The question is at which strain along [001] under uniaxial stress the volume per atom of AlCuRu (Fmmm) reaches 13.337 Å³, within 0.008 Å³. Calculations with PBEsol in VASP answer it. The set of accessible settings is limited to 0, +0.8, +1.6 and +2.4 %.

Run 1: 0 %. Result: 13.241 Å³. Status: the value is too low. Known relation: stretching a crystal usually gives it more volume. Next setting: +0.8 %. Result: 13.279 Å³. The result moved toward the target but did not reach it. So the search continues to +2.4 %. It gives 13.358 Å³. A linear estimate from the last two runs gives about +1.97 %. The closest setting available is +1.6 %. The run there gives 13.317 Å³. Between +1.6 % and +2.4 % there is no further setting. Their results enclose the target of 13.337 Å³. Each result is outside the tolerance. The nearest is +1.6 %. It gives 13.317 Å³. The target would be reached at about +1.99 % on a straight line.

The table below lists all runs described above, in the order in which they were made.

```
strain (%)  volume per atom (Å³)
0                         13.241
0.8                       13.279
2.4                       13.358
1.6                       13.317
```